This search finds the volume per atom that brings the pressure of Ti (bcc) to 4 GPa, with a tolerance of 1 GPa. All runs were done with BLYP in VASP 6.6.1. Keep in mind that the calculations are available at 16.287, 16.995, 17.703, 18.413, 19.12 and 19.828 Å³ and at no other settings.

At 19.828 Å³, the result is −9 GPa. At this point the result is too low. It is known that a smaller volume means a higher pressure. Following that, the next run uses 18.413 Å³, and the value there is −4 GPa. Fitting a straight line to the last two runs gives about 16.15 Å³. The nearest available setting, 16.287 Å³, yields 10 GPa. Drawing a straight line through the last two results, the target falls at about 17.20 Å³. The nearest setting we can use is 16.995 Å³. It gives 4 GPa. That meets the target within the tolerance, which ends the search after four runs.